Which of 12 crystals of three elements reaches a maximum atomic spin moment of 1.861 μB, within 0.080 μB, is settled by calculation. With revPBE in VASP, the candidates are treated one at a time. Before these calculations were made, the structures were relaxed with PBE, a different method. The table below lists the density of states near the Fermi level of each candidate, as known from earlier calculations.

```
candidate         DOS within 0.2 eV of the Fermi level (states/eV per atom)
MnMoSi2 (P2_1)                                                        0.752
MnMoGe2 (P2_1)                                                        0.563
FeCoB (Fmmm)                                                          0.750
CoRuB (Fmmm)                                                          0.931
MnGa2Mo (P2_1/m)                                                      0.594
Ti6GaPb (Pm-3)                                                        1.434
NbCrO4 (Cmmm)                                                         0.150
MnCoB (Fmmm)                                                          0.800
MnCoPd2 (Pmmm)                                                        0.832
CoPdB (Fmmm)                                                          0.881
Fe2CoCu (Pmmm)                                                        0.882
CoNiB (Fmmm)                                                          0.851
```

In earlier results for crystals of three elements, the crystals whose density of states near the Fermi level is higher mostly have a maximum atomic spin moment that is smaller. This trend guides the choice.

Starting with NbCrO4, we find a maximum atomic spin moment of 2.779 μB. To bring the value down, we move to a higher density of states near the Fermi level and take MnMoGe2, at 0.563 states/eV per atom. The calculation gives 2.655 μB. The result lies above the target. We therefore turn to a crystal with a higher density of states near the Fermi level, namely MnCoB (0.800 states/eV per atom), and obtain 1.307 μB. A linear estimate from the last two results places the target near a density of states near the Fermi level of 0.703 states/eV per atom. The closest candidate left is FeCoB, with 0.750 states/eV per atom. It yields 1.993 μB. Too high. Following the rule of thumb, we choose MnMoSi2, whose density of states near the Fermi level of 0.752 states/eV per atom is higher, and find 1.852 μB. This crystal is therefore the one we were looking for.